Calculations with PBE+D3(BJ) in GPAW, one candidate at a time, look for an effective electron mass of 0.40 mₑ within 0.02 mₑ among 10 crystals of three elements. The structures used had been relaxed with PBEsol.

The minimum direct gap of the candidates, from earlier calculations:

```
candidate  structure  minimum direct gap (eV)
In3AsP2         Imm2                      0.3
SrSb2O6        P-31m                      3.4
AlGaS3            Cm                      1.4
GaIn3P4         Pmm2                      0.8
GeSnSe4          I-4                      1.2
MgSiN2           R3m                      1.6
LiGaS2         P-3m1                      2.2
BiSbO4          C2/c                      2.9
Ge3Sn3N8        R-3m                      1.0
AlGaSe3           Cm                      1.0
```

Among crystals of three elements, those with a larger minimum direct gap have mostly had a larger effective electron mass in earlier results, which guides the search.

Candidate 1 is Ge3Sn3N8, with an effective electron mass of 0.13 mₑ.

Since the target is undershot, the next candidate is LiGaS2, whose minimum direct gap is larger at 2.2 eV, and it returns 0.41 mₑ.

Match found after two runs: this crystal meets 0.40 mₑ within tolerance.